Picking one of the crystals that contain oxygen by its density

Using MACE-MPA-0 in MACE, I went through 12 crystals that contain oxygen one at a time to find one with a density of 7.13 g/cm³, allowing 0.20 g/cm³. I already had the mean atomic mass for all candidates:

| candidate | structure | mean atomic mass (u) |
|---|---|---|
| CrIn2TeO8 | Cmmm | 44.77 |
| HfNb3S4O4 | Cmmm | 54.12 |
| NaSr2ClO6 | Fm-3m | 32.97 |
| Li8Te3O | Pm-3m | 37.86 |
| BeO | P4_2/mnm | 12.51 |
| PbGeO3 | R32 | 65.57 |
| K2GeO3 | C2/c | 33.14 |
| Lu2ZnO4 | I4/mmm | 68.47 |
| NbSbO5 | Cc | 42.09 |
| HfTiPb2O6 | Pmm2 | 73.68 |
| Ba2ZnWO6 | Fm-3m | 61.99 |
| MgCuPb2O4 | P4/mmm | 70.78 |

Earlier results for crystals that contain oxygen showed that those with a higher mean atomic mass mostly had a higher density, so I used that to guide the choice.

1. The first candidate was NbSbO5, and its density came out as 5.63 g/cm³.
2. The result was below the target, so the next candidate needed a higher mean atomic mass. I chose HfNb3S4O4 (54.12 u), which gave 5.55 g/cm³.
3. The step to HfNb3S4O4 led away from the target, against expectation, so the mean atomic mass did not tell the whole story. The search continued. Since the value was too low, I went for Lu2ZnO4, with a higher mean atomic mass of 68.47 u. It came out at 9.46 g/cm³.
4. From a linear estimate based on the last two results, the target corresponded to a mean atomic mass of roughly 59.92 u. The closest remaining candidate was Ba2ZnWO6, at 61.99 u, which gave 7.31 g/cm³.

That was within the tolerance of the target, so this crystal was the one I was looking for.